This search goes through 13 crystals of space group Pnma to find one with a density of 6.4 g/cm³, within 0.3 g/cm³. The density is calculated with SevenNet-l3i5 in SevenNet 0.13.0, one candidate at a time.

To guide the choice, the table below gives the known mean atomic mass for every candidate.

\begin{tabular}{lr}
\hline
candidate & mean atomic mass (u) \\
\hline
CaTiO3 & 27 \\
TiSe & 63 \\
FeP & 43 \\
HfNbP & 101 \\
Rh2Sn & 108 \\
CaCO3 & 20 \\
CuSbSe2 & 86 \\
Al2SiO5 & 20 \\
NbMnP & 60 \\
MnP & 43 \\
MoGe2 & 80 \\
SrHfO3 & 63 \\
HfPdSi & 104 \\
\hline
\end{tabular}

Earlier results for crystals of space group Pnma show that those with a higher mean atomic mass mostly have a higher density. We can use this to guide the choice. As a first try, CaTiO3 gives 3.9 g/cm³. Because the result is too low, we choose NbMnP, whose mean atomic mass of 60 u is higher. Its result is 7.5 g/cm³. That is too high, so next is a crystal with a lower mean atomic mass: FeP, at 43 u. It gives 6.4 g/cm³. This is the crystal we were looking for, so the search is finished.